Finding the strain along [0001] under uniaxial stress that gives TaNbN2 (P-6m2) a wanted volume per atom

We want the volume per atom of TaNbN2 (P-6m2) to be 10.549 Å³, within 0.010 Å³, and vary the strain along [0001] under uniaxial stress to get there. The calculations use PET-OMAD-S in UPET 0.3.1. The available settings are -2, -1, 0, +1 and +2 %. Runs at other values are not possible.

We start at 0 % and obtain 10.655 Å³. Current value: too high. Because stretching a crystal usually gives it more volume, the search moves toward -2 %. Result: 10.543 Å³. The result falls within the tolerance. No further runs are needed.